Which of 8 crystals of three elements has a mean nearest-neighbour distance of 2.382 Å, within 0.010 Å? The mean nearest-neighbour distance is calculated for one candidate at a time, with PET-MAD-S 1.6+D3(BJ) in UPET.

Already available for all candidates: the mean atomic mass.

| candidate | structure | mean atomic mass (u) |
|---|---|---|
| Al3InP4 | R3m | 40 |
| Ga3InSb4 | P3m1 | 101 |
| CdSnAs2 | I-42d | 95 |
| Mo2Se3S | Cm | 77 |
| BiSbS3 | R3m | 85 |
| InB7N8 | Imm2 | 19 |
| Ta3SeI7 | P6_3mc | 137 |
| LiBiCl4 | C2/m | 60 |

Earlier results for crystals of three elements show a trend. Those with a higher mean atomic mass mostly have a larger mean nearest-neighbour distance. This guides the choice of the next candidate.

The search starts with LiBiCl4, which gives 2.630 Å. That is too high. Next comes a crystal with a lower mean atomic mass: Al3InP4, at 40 u. It gives 2.376 Å. This is the crystal that was looked for. The search ends here.